**Tuning the film height of GaIn3Se4 (single layer) by strain along the line at right angles to a shortest lattice vector under uniaxial stress**

The question addressed is which strain along the line at right angles to a shortest lattice vector under uniaxial stress gives GaIn3Se4 (single layer) a film height of 5.30 Å to within 0.01 Å. The answer comes from a series of PET-OMat-S calculations in UPET. The available settings are 0, +1.2, +2.4 and +4.8 %, and runs at any other setting are not possible.

Starting at 0 %, the workflow obtains 5.35 Å. With the starting setting at the edge of what is available and its result above the target, the search can only proceed in one direction. It moves to +1.2 %, where the calculation returns 5.33 Å. From the last two points, a linear estimate places the target at roughly +3.0 %. The run at +2.4 %, the closest setting on offer, returns 5.31 Å. With this, the target of 5.30 Å is met within the tolerance, and no further runs are needed.

The table below lists every run described above, in the order in which it was made.

```
strain (%)  height (Å)
0                 5.35
1.2               5.33
2.4               5.31
```